The task is to find the strain along [0001] under uniaxial stress at which Ti2GeC (P6_3/mmc) has a mean nearest-neighbour distance of 2.289 Å, to within 0.001 Å. The calculations use r2SCAN in VASP 6.6.1. The runs were limited to 0, +1, +2 and +3 %, and any answer has to be chosen from among these settings.

The first run, at 0 %, gives 2.277 Å. The value so far is too low. Since stretching a crystal usually moves its atoms apart, the next setting to try is +1 %, which gives 2.281 Å. Drawing a straight line through the last two points gives about +3.0 % for the target. The nearest setting we can use is +3 %. It gives 2.290 Å. Since this lies within the tolerance, the search is finished.